## Selecting from crystals that contain lithium by shear modulus

Which of the 10 crystals that contain lithium reaches a shear modulus of 58 GPa, within 1 GPa? To answer this, PET-MAD-S 1.6 calculations in UPET 0.3.1 are run for one candidate at a time.

Earlier calculations give the volume per atom of each candidate, as listed below.

\begin{tabular}{lrr}
\hline
candidate & structure & volume per atom (Å³) \\
\hline
LiAlF4 & P-43m & 11.65 \\
Li2MgGa & P6\_3/mmc & 18.89 \\
Li8TiO6 & P6\_3cm & 9.41 \\
Li2CdSiS4 & I-42m & 20.46 \\
Na3Li3As2 & P3m1 & 20.65 \\
Li3TlTeSe2 & P4/mmm & 26.67 \\
LiScSeS & P3m1 & 22.53 \\
Li2GeSe3 & Cc & 23.79 \\
LiCuHBr & R3m & 16.66 \\
Ac4LiHgGe2 & R-3m & 30.36 \\
\hline
\end{tabular}

For crystals that contain lithium, earlier results point to a link: a larger volume per atom usually comes with a lower shear modulus. The search uses this as a guide. First in line is Li2MgGa, whose shear modulus is 14 GPa. The value lies below the target, so the search turns to a smaller volume per atom and takes LiAlF4, at 11.65 Å³. This gives 23 GPa. With the result too low, Li8TiO6 is chosen for its smaller volume per atom of 9.41 Å³. It yields 58 GPa. With this result, the crystal sought has been found.